**Finding the strain along [0001] under uniaxial stress that gives NaLiBrCl (R3m) a target minimum direct gap**

For NaLiBrCl (R3m), we search for the strain along [0001] under uniaxial stress that gives a minimum direct gap of 4.527 eV within 0.006 eV, using PBE in VASP 6.6.1. A run is possible at -2.25, -1.5, -0.75 and 0 %, and at no setting in between or beyond.

The search begins at 0 %, which gives 4.492 eV. The search opens at the extreme setting, and the result falls short of the target. Settings on one side are all that is left, and the next run, at −1.5 %, yields 4.570 eV. A straight line through the last two runs reaches the target at about −0.67 %. The nearest available setting is −0.75 %, which gives 4.531 eV. This value falls within the tolerance of the target, so the search ends here after three runs.

This table collects the runs described so far and keeps their order of execution.

| strain (%) | minimum direct gap (eV) |
|---|---|
| 0 | 4.492 |
| −1.5 | 4.570 |
| −0.75 | 4.531 |